**Screening crystals of space group C2/c for a crystal with a given band gap**

The question here is which of 11 crystals of space group C2/c has a band gap of 1.30 eV, within 0.10 eV. The band gap is calculated with r2SCAN in the unnamed plane-wave code, one candidate at a time. The candidates and their known mean atomic mass are these:

```
candidate,mean atomic mass (u)
BaN2,55.11
FeTeO4F,38.06
Sc3InN4,38.21
ScAlGaN3,30.61
KFeSe2,63.22
ScAsS2,46.00
Ta2S5,74.60
MgH2SO5,15.38
ScSbS2,57.71
AuSb4,136.80
Pb3TeSe2,151.19
```

The choice is guided by a trend seen in earlier results for crystals of space group C2/c: a higher mean atomic mass mostly comes with a smaller band gap.

A first calculation for ScSbS2 yields a band gap of 0.00 eV.

Being below the target, this points to a lower mean atomic mass, so we try ScAlGaN3 at 30.61 u. It yields 2.41 eV.

A straight line through the last two results puts the target at a mean atomic mass of about 43.09 u. Of the remaining candidates, ScAsS2 comes nearest with 46.00 u, and it gives 0.00 eV.

Joining the two most recent results by a straight line, the target should lie at a mean atomic mass of roughly 37.70 u. We therefore try FeTeO4F (38.06 u) and obtain 1.29 eV.

This is the crystal we wanted, and the search ended after four runs.